Finding the biaxial strain in the (001) plane that sets the mean nearest-neighbour distance of ZrRu (CsCl type)

Which biaxial strain in the (001) plane gives ZrRu (CsCl type) a mean nearest-neighbour distance of 2.851 Å, within 0.004 Å? Runs with PBE in VASP are used to find it. Runs are available only at -3, -1.5, 0, +1.5 and +3 %.

Run one is at 0 % and gives 2.832 Å.

The last result was too low. The next setting was chosen on the side indicated by a known effect. That effect is that stretching a crystal usually moves its atoms apart. With +3 %, the value is 2.872 Å.

A straight line through the last two runs reaches the target at about +1.4 %. The nearest available setting is +1.5 %. It gives 2.851 Å.

No further runs are needed. The tolerance is met.